Calculations in CP2K 2026.2 with optB88-vdW are used here. They should find the share of Cl replaced by Br at which Cs2SnCl6 (Fm-3m) reaches a formation energy of −1.67 eV/atom, within 0.01 eV/atom. We may pick from 0, 33.3, 66.7, 83.3 and 100 %. No other setting can be run.

First try: 100 %. This gives −1.63 eV/atom.

Because the first run sat at the end of the range and came out too high, only one side can be searched. 83.3 % is tried next. It yields −1.65 eV/atom.

Draw a straight line through the last two results. It hits the target at about 67 %. We run the nearest setting, 66.7 %, and get −1.67 eV/atom.

The result matches −1.67 eV/atom within the tolerance. We stop here.

The next table collects the runs described above. Their order is the order in which they were made.

| share replaced (%) | formation energy (eV/atom) |
|---|---|
| 100 | −1.63 |
| 83.3 | −1.65 |
| 66.7 | −1.67 |